A target density of states near the Fermi level among films with (001) faces that contain hafnium

The question here is which of 15 films with (001) faces that contain hafnium has a density of states near the Fermi level of 1.16 states/eV per atom, within 0.04 states/eV per atom. The density of states near the Fermi level is calculated for one candidate at a time with PBE in Quantum ESPRESSO. As a starting point, the workflow draws on earlier calculations of the mean nearest-neighbour distance, listed here for every candidate.

| candidate | crystal structure | film | mean nearest-neighbour distance (Å) |
|---|---|---|---|
| HfP(001) | rock salt | 10.5 Å | 2.5223 |
| Zr2Hf3(001) | C2/m | 21.7 Å | 3.1052 |
| HfTiMo2(001) | – | 10 Å, Hf at the surface | 2.6692 |
| HfVPb(001) | – | 7 Å, Pb at the surface | 2.8299 |
| HfN(001) | rock salt | 11.3 Å | 2.2326 |
| ZrHf2CN2(001) | I4/mmm | 13.9 Å | 2.2521 |
| Zr2HfN3(001) | Immm | 9.7 Å | 2.2077 |
| ScHf4N5(001) | I4/m | 4.5 Å | 2.2066 |
| HfSi(001) | – | 8 Å, Hf at the surface | 2.5564 |
| HfTiC2(001) | – | 9 Å, Hf at the surface | 2.1513 |
| Hf2PdSi3(001) | – | 8 Å, Pd at the surface | 2.5155 |
| HfTiSi4(001) | – | 9 Å, Hf at the surface | 2.5846 |
| Hf2PtSi3(001) | – | 8 Å, Pt at the surface | 2.5167 |
| Hf3Ti2C5(001) | – | 12 Å, Ti at the surface | 2.2017 |
| Hf2TaC3(001) | I4/mmm | 20.6 Å | 2.2387 |

Earlier results for films with (001) faces that contain hafnium indicate that a larger mean nearest-neighbour distance mostly goes with a higher density of states near the Fermi level, and the workflow uses this to choose among the candidates. The first calculation, for HfTiC2(001), yields 0.19 states/eV per atom. The result falls short of the target, so the search moves to HfVPb(001), whose mean nearest-neighbour distance of 2.8299 Å is larger. It gives 1.48 states/eV per atom. The linear estimate from the last two results is a mean nearest-neighbour distance of about 2.6616 Å. Among those left, HfTiMo2(001) lies closest (2.6692 Å) and gives 1.18 states/eV per atom. Since the result lies within the tolerance around the target of 1.16 states/eV per atom, this crystal is the one sought, and the search is complete.